Question: which of 14 crystals of three elements has an effective hole mass of 0.899 mₑ, within 0.040 mₑ? We calculate the effective hole mass one candidate at a time, using PW91 in SIESTA. Before these calculations, all structures had been relaxed with PBEsol.

The table below shows the minimum direct gap for each candidate. These values come from earlier calculations.

<table>
<tr><th>candidate</th><th>structure</th><th>minimum direct gap (eV)</th></tr>
<tr><td>Si3GeC4</td><td>Cm</td><td>2.81</td></tr>
<tr><td>YNbO4</td><td>P-42_1m</td><td>2.63</td></tr>
<tr><td>Ca3AsN</td><td>Pnma</td><td>0.91</td></tr>
<tr><td>ScAlN2</td><td>R-3m</td><td>2.57</td></tr>
<tr><td>Ti3SnO8</td><td>R-3</td><td>1.88</td></tr>
<tr><td>SiSnC2</td><td>P3m1</td><td>2.12</td></tr>
<tr><td>Ga2InN3</td><td>P3m1</td><td>0.42</td></tr>
<tr><td>Na4BrCl3</td><td>P4/mmm</td><td>3.57</td></tr>
<tr><td>SiGe3O8</td><td>P2/m</td><td>1.88</td></tr>
<tr><td>Ga2CdTe4</td><td>I-4</td><td>1.20</td></tr>
<tr><td>Si3PbC4</td><td>Cm</td><td>1.67</td></tr>
<tr><td>Al5GaAs6</td><td>P3m1</td><td>1.34</td></tr>
<tr><td>Al5GaN6</td><td>P3m1</td><td>3.62</td></tr>
<tr><td>Mg4ZnO5</td><td>R-3m</td><td>3.55</td></tr>
</table>

In earlier results for crystals of three elements, candidates whose minimum direct gap is larger mostly have an effective hole mass that is larger. We rely on this when choosing.

The first candidate is Ti3SnO8. Its effective hole mass comes out as 0.769 mₑ.

Below target. The next choice is ScAlN2, with a larger minimum direct gap of 2.57 eV. Its result is 0.484 mₑ.

The rule of thumb fails for ScAlN2. Its result moved away from the target, so the minimum direct gap is not the whole story. Since the value is too low, we look for a larger minimum direct gap. Na4BrCl3 has 3.57 eV. It gives 0.874 mₑ.

This is the crystal the search was after. It took three runs to find it.